At what share of Si replaced by Ge does ZrHfCo4Si4 (Cmmm) reach a volume per atom of 13.785 Å³, within 0.060 Å³? I worked it out with PBE calculations in VASP. Runs are only possible at 0, 25, 50, 75 and 100 %, so I'll stick to those.

I started at 50 % and got 14.058 Å³. The value is above the target, and with a single point I can't tell the direction, so I tried 0 % next, which gives 13.443 Å³.

The straight line through the last two results hits the target around 28 %. The closest setting is 25 %, and that gives 13.750 Å³. That is within the tolerance, so I stopped there.

The table below lists all of these runs in the order I ran them.

```
share replaced (%),volume per atom (Å³)
50,14.058
0,13.443
25,13.750
```